Calculations at the optB88-vdW level with SIESTA 5.4.2 were used to find the biaxial strain in the (001) plane for which the density of GaN (zinc blende) equals 5.83 g/cm³ to within 0.01 g/cm³. No runs are possible at settings other than 0, +1, +2 and +3 %.

At 0 %, a value of 5.85 g/cm³ was obtained. The value obtained so far was too high. Since stretching a crystal usually lowers its density, the search moved to +2 %, which gave 5.75 g/cm³. The target lies between the results at 0 % and +2 %, so +1 % was chosen next. It gave 5.80 g/cm³. No setting was found that meets the tolerance. The results for 0 % and +1 %, two neighbouring settings, lie on either side of 5.83 g/cm³. With 5.85 g/cm³, 0 % comes closest. Interpolating linearly between the two results gives an estimate of about +0.4 %.